### Finding the strain along [100] under uniaxial stress that gives GeSnO4 (Cmmm) a target density

The aim is to find the strain along [100] under uniaxial stress at which GeSnO4 (Cmmm) has a density of 6.55 g/cm³ (tolerance 0.01 g/cm³). Calculations were run with rigid-ion Morse in LAMMPS 22 Jul 2025. The available settings are limited to 0, +1.5, +3 and +4.5 %.

At 0 %, the starting point, the result is 6.64 g/cm³. The current value is too high, and stretching a crystal usually lowers its density. The search therefore continued with +3 %, which produced 6.55 g/cm³. This meets the target within the tolerance, and the search finished after two runs.